### Finding the strain along [100] under uniaxial stress that gives Nb2O5 (Cmmm) a chosen mean nearest-neighbour distance

The task is to find the strain along [100] under uniaxial stress at which Nb2O5 (Cmmm) has a mean nearest-neighbour distance of 1.9418 Å, to within 0.0008 Å. The calculations use PBE in VASP. Only the following settings are available for runs: -2.4, -1.2, 0, +1.2 and +2.4 %.

The run at +2.4 % comes first and gives 1.9507 Å. Because stretching a crystal usually moves its atoms apart, a result that is too high points toward 0 %. Running at 0 %, we obtain 1.9420 Å. That is within the tolerance, and the search is complete.